Which of 12 crystals of three elements has a density of 4.02 g/cm³, within 0.20 g/cm³? We calculate the density for one candidate at a time with PET-OMat-S+D3(BJ) in UPET.

Each candidate's mean atomic mass is known in advance, as the following table shows.

| candidate | structure | mean atomic mass (u) |
|---|---|---|
| Bi2TeSe | P3m1 | 156.1 |
| Si2GeO6 | C222 | 25.0 |
| Ga6Se5S | Cm | 70.4 |
| SiTeS | Ima2 | 62.6 |
| LaOF | P4/nmm | 58.0 |
| Hg2SeS | Cc | 128.1 |
| GaAgO2 | R-3m | 52.4 |
| Ba4Sb2O | I4/mmm | 115.5 |
| Sc3InN4 | C2/m | 38.2 |
| ZnCdCl4 | P2/m | 53.3 |
| Hg4TeS3 | P-4m2 | 128.3 |
| ZnGeN2 | P3m1 | 41.5 |

The choice is guided by earlier results for crystals of three elements: those whose mean atomic mass is higher mostly have a density that is higher.

Starting with Bi2TeSe, the calculation gives 8.23 g/cm³. Since the result is above the target, the next candidate should have a lower mean atomic mass. We pick LaOF (58.0 u), which gives 6.06 g/cm³. The last result is too high, which points to a crystal with a lower mean atomic mass. For Si2GeO6, with 25.0 u, we get 2.82 g/cm³. A linear estimate through the two most recent results gives a mean atomic mass of about 37.2 u. Of the candidates still available, Sc3InN4 lies nearest at 38.2 u, and its result is 5.48 g/cm³. No untried candidate has a mean atomic mass between 25.0 u and 38.2 u, which is where the results so far and the search rule place the wanted crystal. The search therefore ends here without a hit, with Si2GeO6 closest at 2.82 g/cm³.